# Strain along [11-20] under uniaxial stress required for a target band gap in Ga3InSe2S2 (P3m1)

The target is a band gap of 1.43 eV for Ga3InSe2S2 (P3m1), within 0.02 eV, and the setting to be found is the strain along [11-20] under uniaxial stress. All runs use HSE06@PBE in GPAW. All calculations used structures that had been relaxed beforehand with PBE+D3(BJ). The available settings are limited to -1, 0, +1 and +2 %, and no runs are possible between or beyond them.

We start at 0 %, which gives 1.57 eV. The result is too high. To see which way to move, a second run is made at +2 %, giving 1.39 eV.

Because the target lies between the values found at 0 % and +2 %, the setting +1 % in between is tried. It gives 1.48 eV. No available setting meets the tolerance. The target of 1.43 eV lies between the results for the neighbouring settings +1 % and +2 %, but neither result is close enough. The nearer one is +2 %, at 1.39 eV. A straight line between the two results reaches 1.43 eV at about +1.6 %.